Which of 11 crystals of space group Pmm2 has a density of states near the Fermi level of 0.20 states/eV per atom within 0.02 states/eV per atom? To answer this, candidates were calculated one after another using PBE+D3(BJ) as implemented in the unnamed plane-wave code. For reference, the values of mean nearest-neighbour distance obtained in earlier calculations are summarised below for all candidates.

| candidate | mean nearest-neighbour distance (Å) |
|---|---|
| TiSnPbC | 2.27 |
| Al2B2SbN3 | 1.72 |
| Cu2TeSe | 2.48 |
| HfSnPbC | 2.37 |
| SiC3 | 1.55 |
| AlB3Sb2P2 | 2.00 |
| TaVS5 | 2.24 |
| AlB3SbN3 | 1.59 |
| B4SbN3 | 1.49 |
| CuSn3O4 | 2.07 |
| VSnPbC | 2.24 |

Earlier results for crystals of space group Pmm2 show that those with a larger mean nearest-neighbour distance mostly have a higher density of states near the Fermi level, and this trend was used to guide the choice of candidates. The calculation for CuSn3O4, the first candidate, gives 0.23 states/eV per atom. As the result exceeds the target, we turned to AlB3Sb2P2, whose mean nearest-neighbour distance is smaller (2.00 Å). The calculated value is 0.19 states/eV per atom. This crystal meets the requirement, and no further candidates were examined.